The question is which of 10 crystals that contain lithium has a bulk modulus of 33.1 GPa, within 2.0 GPa. I calculate the bulk modulus with PBE+D3(BJ) in GPAW 26.7.0, one candidate at a time. For each candidate, the mean nearest-neighbour distance is known from earlier calculations:

| candidate | mean nearest-neighbour distance (Å) |
|---|---|
| Li5GaTeN2 (P4/mmm) | 2.09 |
| BaLiBi (P-62m) | 3.28 |
| LiBeP (P4/nmm) | 2.30 |
| LiI (rock salt) | 2.93 |
| Li2Be2SeC (P4mm) | 2.09 |
| Li2Be2CS (P4mm) | 2.05 |
| LiBiSCl2 (Cmcm) | 2.53 |
| LiBr (rock salt) | 2.69 |
| LiCl (rock salt) | 2.52 |
| LiBiCl4 (C2/m) | 2.62 |

Earlier results for crystals that contain lithium show that those with a larger mean nearest-neighbour distance mostly have a lower bulk modulus. This relation guides the choice among the candidates.

I began with LiI. Its bulk modulus comes out as 25.1 GPa.

Below the target, so next comes LiBr, whose mean nearest-neighbour distance is smaller at 2.69 Å. It gives 31.7 GPa.

This crystal meets the criterion, so I stopped after two runs.